Task: find the pressure at which SiC (wurtzite) has a minimum direct gap of 4.582 eV ± 0.009 eV, using SCAN in VASP 6.6.1. Calculations are limited to the settings 0, 5, 10 and 20 GPa.

At 0 GPa, the first result is 4.486 eV. An extreme setting was tried first. Its result falls short of the target, which leaves settings on one side only. Next: 10 GPa, with 4.579 eV. That meets the target 4.582 eV within the tolerance. Search complete after two runs.